Search among 10 crystals of three elements for a volume per atom of 9.13 Å³ within 0.80 Å³, calculating one candidate at a time with LDA in CP2K 2026.2. Candidates and their known mean atomic mass:

\begin{tabular}{lr}
\hline
candidate & mean atomic mass (u) \\
\hline
B3SbAs2 (I-4m2) & 50.67 \\
B8AsN7 (Fmm2) & 16.22 \\
Si3SnO8 (Cmmm) & 27.58 \\
In4Sb3P (P-4m2) & 106.94 \\
Al4CoNi (R-3m) & 37.59 \\
Bi2SbSe3 (P3m1) & 129.44 \\
Al4Sb3As (R3m) & 68.52 \\
Cu3Ag3Sn2 (Pmm2) & 93.96 \\
Sb4Te3Se3 (P2/m) & 110.68 \\
Si3GeSn2 (Cm) & 65.72 \\
\hline
\end{tabular}

The choice is guided by earlier results for crystals of three elements: where the mean atomic mass is higher, the volume per atom is mostly larger.

Start with B3SbAs2. Its volume per atom is 14.59 Å³.

This is too high, so a crystal with a lower mean atomic mass is taken next: Si3SnO8, whose mean atomic mass is 27.58 u. It gives 8.61 Å³.

This crystal meets the target of 9.13 Å³ within tolerance. Search ends.